This section seeks the pressure that brings the volume per atom of TiNbSiC (R3m) to 13.164 Å³, within 0.040 Å³. The calculations are done with SevenNet-l3i5 in SevenNet 0.13.0. Only the settings 0, 2.5, 5 and 10 GPa were available for the runs.

A first run is made at 0 GPa and gives 13.530 Å³.

It is known that pressure lowers the volume per atom. With the present value too high, the next run therefore uses 5 GPa, which yields 13.136 Å³. With this value inside the tolerance, the search is complete after two runs.